**Finding the biaxial strain in the (0001) plane that gives Ti3SiC2 (P6_3/mmc) the wanted in-plane stress**

Goal: find the biaxial strain in the (0001) plane at which Ti3SiC2 (P6_3/mmc) has an in-plane stress of 4.6 GPa, give or take 0.6 GPa. Method: PBEsol in VASP. The runs are limited to the following settings: -1.6, -0.8, +0.8 and +1.6 %.

Starting point +0.8 %, result 3.3 GPa. More stretching needs more tensile stress. Given that the value is too low, +1.6 % is the sensible next setting, and it gives 6.3 GPa. The target of 4.6 GPa lies between the results for +0.8 % and +1.6 %, which are neighbouring settings, but neither result is within the tolerance. The closest is +0.8 %, with 3.3 GPa. A straight line between the two results reaches the target at about +1.15 %.